At which strain along [001] under uniaxial stress does the volume per atom of As2H2C9S2Cl2 (P-1) come to 15.99 Å³, to within 0.01 Å³? This is answered here by r2SCAN+D4 calculations using the unnamed plane-wave code. Calculations are available only at the settings -3, -1.5, 0, +1.5 and +3 %.

The search is begun at 0 %, where 16.08 Å³ is found. Because stretching a crystal usually gives it more volume, a value that is too high indicates on which side the search should continue. Accordingly, -3 % is tried next, and 15.99 Å³ is obtained. The result agrees with the target, 15.99 Å³, to within the tolerance. The search is therefore stopped.